## Target density of SnSeS (P3m1) and the corresponding biaxial strain in the (0001) plane

The aim is to establish, by SevenNet-0+D3(BJ) calculations in SevenNet 0.13.0, the biaxial strain in the (0001) plane at which the density of SnSeS (P3m1) equals 5.588 g/cm³ to within 0.010 g/cm³. Runs are limited to -2.4, -1.2, 0, +1.2 and +2.4 %, and no intermediate settings are available.

We began at 0 %, which gives 5.473 g/cm³.

Because stretching a crystal usually lowers its density, a value that is too low points towards −1.2 %. That setting is run next and yields 5.529 g/cm³.

A straight line through the last two runs reaches the target at about −2.5 %. The nearest available setting is −2.4 %, which gives 5.585 g/cm³.

That lies within tolerance, and no further runs are needed.